**A wanted net spin moment per atom among crystals of space group P-3m1 that contain arsenic**

Target: a net spin moment per atom of 1.09 μB, within 0.03 μB. Candidates: 11 crystals of space group P-3m1 that contain arsenic. I calculate them one by one with PBEsol, in VASP. From previous calculations, the candidates have the following mean nearest-neighbour distances:

```
candidate   mean nearest-neighbour distance (Å)
KEuNi2As2                                 2.622
NbMnAs2                                   2.471
CrFeAs2                                   2.408
EuCd2As2                                  2.775
KEuAu2As2                                 2.801
CaMn2As2                                  2.474
SrEuAu2As2                                2.796
SrEuAg2As2                                2.813
KEuAg2As2                                 2.810
CrNiAs2                                   2.415
KEuPt2As2                                 2.726
```

For crystals of space group P-3m1 that contain arsenic, I know from earlier results that the net spin moment per atom is mostly larger when the mean nearest-neighbour distance is larger. I pick candidates accordingly.

I start with CaMn2As2. Its net spin moment per atom comes out at 0.87 μB. That is below the target. Next is KEuNi2As2, with a larger mean nearest-neighbour distance of 2.622 Å. Result: 0.96 μB. Too low a result was obtained, and the next candidate, KEuPt2As2, was picked for its larger mean nearest-neighbour distance of 2.726 Å. Its result is 1.07 μB. So this is the one, and I stop here.